## Matching a target lattice parameter c in SrZrAl2O6 (R32) by varying the pressure

The question here is at which pressure the lattice parameter c of SrZrAl2O6 (R32) reaches 12.6034 Å, within 0.0200 Å. We answer it with PBEsol calculations in Quantum ESPRESSO. Only the settings 0, 4, 8, 12 and 16 GPa were available for the runs.

We begin at 0 GPa, which yields 12.7206 Å.

Because pressure usually shortens the lattice parameters, a result that is too high tells us which side of the range to try next. We therefore choose 8 GPa and obtain 12.5107 Å.

Based on a linear estimate through the last two runs, the target should lie at about 4.5 GPa. At 4 GPa, the nearest available setting, the result is 12.6102 Å.

The search is therefore complete after three runs.